# Screening crystals of four elements for a target effective electron mass

From a set of 12 crystals of four elements, a crystal with an effective electron mass of 0.24 mₑ is sought, with a tolerance of 0.02 mₑ. The effective electron mass is computed for one candidate at a time using SCAN in GPAW 26.7.0. The atomic positions and cell parameters were fixed at the result of a preceding relaxation with PBE.

For all candidates, the minimum direct gap has already been calculated. The values are collected below.

| candidate | minimum direct gap (eV) |
|---|---|
| Mg2GeSnO6 (R3) | 2.962 |
| AlGa2SbP2 (I-4m2) | 0.664 |
| AlGaInN3 (Cm) | 1.621 |
| AlGa2AsP2 (P3m1) | 1.465 |
| Cd3SnSe2S2 (P3m1) | 1.113 |
| BeCd3Se2S2 (P3m1) | 1.384 |
| Cs2GaAgCl6 (P-3m1) | 2.665 |
| Al3SbAsP (P3m1) | 0.971 |
| Ba2ZrTiO6 (Fm-3m) | 2.735 |
| Sc2GaInO6 (R3) | 3.592 |
| Ca2ZrTiO6 (Fm-3m) | 2.953 |
| AgHgAsS3 (Cc) | 1.486 |

For crystals of four elements, previous results indicate that the effective electron mass is mostly larger where the minimum direct gap is larger. The next candidate is chosen on this basis.

1. For Sc2GaInO6, the first crystal considered, the calculation gives 0.42 mₑ.
2. This is too high, so a crystal with a smaller minimum direct gap is chosen next: Mg2GeSnO6, with a minimum direct gap of 2.962 eV. It gives 0.33 mₑ.
3. A linear estimate from the two most recent results puts the target near a minimum direct gap of 2.332 eV. The nearest remaining candidate is Cs2GaAgCl6 (2.665 eV), which yields 0.79 mₑ.
4. Contrary to expectation, the result for Cs2GaAgCl6 is further from the target. The minimum direct gap alone does not account for the behaviour, and the search continues. Being above the target, this result points to a crystal with a smaller minimum direct gap. AlGa2SbP2, whose minimum direct gap is 0.664 eV, gives 0.10 mₑ.
5. From the last two results, a linear estimate indicates a minimum direct gap of approximately 1.070 eV. The next candidate is therefore Cd3SnSe2S2 (1.113 eV), with the result 0.24 mₑ.

This is the crystal that was sought, and the search concludes here.